## A crystal with the target mean nearest-neighbour distance among crystals that contain germanium

The aim of this search is a mean nearest-neighbour distance of 1.93 Å within 0.03 Å among 11 crystals that contain germanium. The mean nearest-neighbour distance of each candidate was calculated individually with PBE in SIESTA.

I used the already known mean atomic masses of the candidates, collected in the following table.

```
candidate    structure  mean atomic mass (u)
TiPt7Si5Ge3         Pm                   111
HfTi2GeO8         C222                    40
Si3Ge3Sn2          R3m                    67
Ni2Pd4SiGe2         Pm                    80
Ba2GeTe3         P-3m1                   122
VPt7Si5Ge3          Pm                   111
SiGeO4           F-43m                    27
NiPtGe              Pm                   109
GeO2             Fd-3m                    35
Ni2Ge             Pnma                    63
TiTaSi2Ge2        F222                    72
```

Among crystals that contain germanium, a higher mean atomic mass has mostly gone with a larger mean nearest-neighbour distance in earlier results, and I chose candidates accordingly.

Starting with NiPtGe, I obtain 2.41 Å. Because this is too high, I picked TiTaSi2Ge2 next, with a lower mean atomic mass (72 u). The calculation yields 2.60 Å. Contrary to expectation, TiTaSi2Ge2 ends up further from the target, a reminder that the mean atomic mass is not all that counts. I continued from this point. Since the result exceeds the target, the next candidate has a lower mean atomic mass. I took GeO2 (35 u) and obtained 1.75 Å. From a linear estimate based on the last two results, the target corresponds to a mean atomic mass near 43 u. The closest remaining candidate is HfTi2GeO8, with 40 u. Its result is 1.95 Å. With this result, the crystal meets the target value 1.93 Å, and no further candidates were needed.